Which of 13 crystals that contain lanthanum has an elastic constant C44 of 47.5 GPa, within 2.0 GPa? We calculate the elastic constant C44 of one candidate at a time with MACE-MPA-0 in MACE.

The following table collects the formation energy of each candidate, as known from earlier calculations.

| candidate | formation energy (eV/atom) |
|---|---|
| Li3LaMn2 (P6/mmm) | 0.2484 |
| LaEuO3 (P3m1) | −3.2249 |
| La4Hf3O12 (R-3) | −3.6897 |
| La2AlBiO6 (R-3) | −2.8359 |
| LaScRu2O6 (R3) | −2.1964 |
| LaLuY2O6 (P3m1) | −3.6314 |
| LaP (rock salt) | −1.5930 |
| KLaTi2O6 (Fm-3m) | −3.1466 |
| KLaHfO4 (P4/nmm) | −3.2564 |
| KLaNb2O6 (P4/mmm) | −2.8193 |
| LaInRh2Sb (I4mm) | −0.6798 |
| La2InCu (P4/mmm) | −0.3291 |
| LaHg (CsCl type) | −0.5058 |

For crystals that contain lanthanum, earlier results link the two properties in opposite directions: where the formation energy is higher, the elastic constant C44 is mostly lower. That pattern steers the search.

1. For La2InCu, the first candidate, the calculation returns 26.5 GPa.
2. To raise the value, we try LaP, with a formation energy of −1.5930 eV/atom, which is lower. It returns 39.8 GPa.
3. On a straight line, the target sits at a formation energy around −2.3247 eV/atom. We pick LaScRu2O6, whose formation energy of −2.1964 eV/atom comes closest, and obtain 47.5 GPa.

That matches the target of 47.5 GPa, and the search ends after three runs.